For Ti4IrW3Si8 (Pm), the pressure is sought at which the lattice parameter c equals 9.59 Å, within 0.01 Å. Calculations with PET-OMAD-S, carried out in UPET 0.3.1, provide the answer. The available settings are restricted to 0, 4, 8 and 12 GPa, and no intermediate values can be computed.

At 8 GPa, the starting point, the result is 9.54 Å.

At this stage the result is too low. It is known that pressure usually shortens the lattice parameters, and the search therefore moves to 4 GPa, where the value is 9.59 Å. This value lies within the tolerance, so no further runs are needed.